I looked for the biaxial strain in the (001) plane at which the density of Al5AuW2 (P4/mmm) hits 9.17 g/cm³ (tolerance 0.01 g/cm³), using PBE in GPAW. Runs are only available at 0, +0.5, +1 and +1.5 %.

The first run, at 0 %, gives 9.23 g/cm³. So far the result is too high. Because stretching a crystal usually lowers its density, the setting moves to +0.5 %, which gives 9.17 g/cm³. This is within the tolerance, and the search is done.